### Target elastic constant C13 among crystals of the WC type

Task: find which of 9 crystals of the WC type has an elastic constant C13 of 127.5 GPa within 5.0 GPa, calculating the elastic constant C13 with PBE in the unnamed code for one candidate at a time.

Known volumes per atom of the candidates, from earlier calculations:

| candidate | volume per atom (Å³) |
|---|---|
| NbC | 11.64 |
| TaN | 10.92 |
| NbAs | 17.72 |
| WN | 10.34 |
| MoN | 10.18 |
| CoCu | 11.50 |
| NbP | 16.05 |
| CrN | 8.05 |
| ZrTe | 24.25 |

Earlier results for crystals of the WC type show that those with a larger volume per atom mostly have a lower elastic constant C13. This guides the choice. For WN, tried first, the elastic constant C13 comes out at 259.4 GPa. To come down, the search turns to a larger volume per atom: ZrTe (volume per atom 24.25 Å³) yields 79.9 GPa. Below the target, so a smaller volume per atom is needed: NbP, at 16.05 Å³, gives 143.9 GPa. A linear estimate places the target near a volume per atom of 18.15 Å³. Of the remaining candidates, NbAs (17.72 Å³) is closest and yields 129.9 GPa. This crystal is therefore the answer, found after four runs.